The task was to find, among 13 crystals that contain nitrogen, one whose density was 1.671 g/cm³ within 0.300 g/cm³. Candidates were calculated one at a time with r2SCAN+D3(BJ) in the unnamed plane-wave code. Below is the mean atomic mass of each candidate, which was known before the search.

| candidate | structure | mean atomic mass (u) |
|---|---|---|
| TiMoN | I4_1md | 52.6 |
| AsNF2 | Cmc2_1 | 31.7 |
| HfNb3N4 | I4/mmm | 64.2 |
| Hf2GeN4 | I-42d | 69.4 |
| Sc2VN3 | P-3m1 | 30.5 |
| KN3 | I4/mcm | 20.3 |
| Mg2SiGeN4 | I-4 | 25.7 |
| H4CN2O | P-42_1m | 7.5 |
| HC4IN | P-1 | 27.1 |
| Ga2In2AsN3 | P3m1 | 60.8 |
| H6C14SN2OF2 | P-1 | 11.1 |
| AlGa2N3 | Cm | 34.7 |
| Ga6AsN5 | P31m | 46.9 |

We relied on a trend seen earlier for crystals that contain nitrogen, where those with a higher mean atomic mass mostly also had a higher density. We started with TiMoN, which gave 7.411 g/cm³. The result was above the target, so H6C14SN2OF2 came next, at a lower mean atomic mass of 11.1 u. It gave 1.681 g/cm³. This was the crystal being looked for, and the search ended there.